### Search over biaxial strain in the (0001) plane for a target volume per atom in VMoN2 (P-6m2)

The biaxial strain in the (0001) plane is sought at which VMoN2 (P-6m2) has a volume per atom of 9.741 Å³ (tolerance 0.020 Å³). Runs are done with MACE-MPA-0 in MACE. Runs can only be made at the following settings: -1, 0, +1 and +2 %.

A first run at 0 % gives a value of 9.508 Å³. Status: the value is too low. It is known that stretching a crystal usually gives it more volume. Setting +2 % lies on the side this indicates, and its result is 9.741 Å³. This is within tolerance of the target, and the search ends.